Sought here is the share of Sn replaced by Ge that gives SnO2 (rutile) a density of 6.1 g/cm³ within 0.1 g/cm³. The values come from PBEsol in GPAW. Sampling is restricted to 0, 25, 50, 75 and 100 %, with nothing in between.

With 25 % as the starting point, the value is 6.7 g/cm³.
Since the value is too high and a single run cannot tell the direction, 50 % is tried next, giving 6.5 g/cm³.
By a linear estimate, the target lies at about 100 %. Running at the nearest setting, 100 %, yields 6.1 g/cm³.
The target of 6.1 g/cm³ is met within the tolerance, and the search is complete after three runs.